Matching a required width of the top valence band within a set of crystals with the wurtzite structure

For 11 crystals with the wurtzite structure, the aim is to find one with a width of the top valence band of 4.09 eV (tolerance 0.09 eV). The width of the top valence band was obtained one candidate at a time, using r2SCAN in the unnamed code.

Values of shortest interatomic distance known from earlier calculations are listed below for each candidate:

\begin{tabular}{lr}
\hline
candidate & shortest distance (Å) \\
\hline
ZnO & 1.970 \\
SiC & 1.883 \\
CdS & 2.544 \\
AlN & 1.888 \\
BP & 1.959 \\
CdSe & 2.655 \\
GaN & 1.946 \\
MgSe & 2.574 \\
ZnS & 2.333 \\
InP & 2.556 \\
BeO & 1.643 \\
\hline
\end{tabular}

Previous results on crystals with the wurtzite structure were used as a guide. For these, a larger shortest interatomic distance has mostly been accompanied by a smaller width of the top valence band.

The search begins with ZnO. Its width of the top valence band comes out as 1.83 eV. The value is too low. A candidate with a smaller shortest interatomic distance, SiC at 1.883 Å, was calculated next and yields 4.03 eV. The search therefore stops here, since this is the crystal that was sought.